Here is our question. At which strain along [001] under uniaxial stress does the volume per atom of Ba2TiSnO6 (Fm-3m) reach 13.316 Å³, within 0.009 Å³? We answer it with rigid-ion Morse calculations in LAMMPS 22 Jul 2025. Keep in mind that only a few settings are available. They are -2, -1, 0, +1 and +2 %.

First we try +2 %. We obtain 13.496 Å³. The current value is too high. Here the physics helps, since stretching a crystal usually gives it more volume. The next setting is therefore +1 %. It gives 13.447 Å³. Draw a straight line through the last two runs. It reaches the target at about -1.7 %. The nearest available setting is -2 %, which gives 13.313 Å³. We have hit the target within the tolerance. The search is over.